### Screening of crystals of space group P4mm for a specified effective hole mass

The aim was to find, among 10 crystals of space group P4mm, a crystal whose effective hole mass equals 0.955 mₑ to within 0.100 mₑ. Each candidate was calculated in turn using r2SCAN+rVV10 in VASP. For reference, the previously calculated minimum direct gap of each candidate is given in the table.

| candidate | minimum direct gap (eV) |
|---|---|
| CdPbO2 | 1.9 |
| CdGeO2 | 1.4 |
| PtGeO2 | 1.2 |
| MgSnS2 | 1.5 |
| Ba2GeSnF8 | 3.9 |
| Zn2GeSn3O6 | 1.7 |
| Na2Cu2TeSe | 0.8 |
| Pb4TeSe3 | 0.4 |
| GeSnPb2F8 | 3.8 |
| MgSn5O6 | 1.6 |

Earlier data for crystals of space group P4mm suggest that the minimum direct gap and the effective hole mass vary together: where the minimum direct gap is larger, the effective hole mass is mostly larger as well. The choice of candidates followed this pattern.

For the first candidate, MgSnS2, the calculation gave 0.761 mₑ.

To raise the value, a candidate with a larger minimum direct gap was selected. Zn2GeSn3O6, with 1.7 eV, gave 0.834 mₑ.

The result lies below the target. The next candidate, CdPbO2, has a larger minimum direct gap (1.9 eV) and gave 0.965 mₑ.

This crystal thus satisfies the target of 0.955 mₑ and concludes the search.